**How the volume per atom of SiGe2C (R3m) depends on pressure**

The question is at which pressure the volume per atom of SiGe2C (R3m) reaches 14.17 Å³, within 0.10 Å³. I answered it with PBE calculations in GPAW 26.7.0. The settings available to me are 0, 4, 8 and 12 GPa, and nothing in between.

Starting at 0 GPa, I got 16.26 Å³. The current value is too high. The relevant fact here is that pressure lowers the volume per atom. Following it, the next setting is 8 GPa. That run gives 14.65 Å³.

The linear estimate from the last two runs is about 10.4 GPa. I used 12 GPa, the closest setting, and got 14.20 Å³. That is within the tolerance, so the search stops here.

The table below lists every run in the order it was done.

```
pressure (GPa),volume per atom (Å³)
0,16.26
8,14.65
12,14.20
```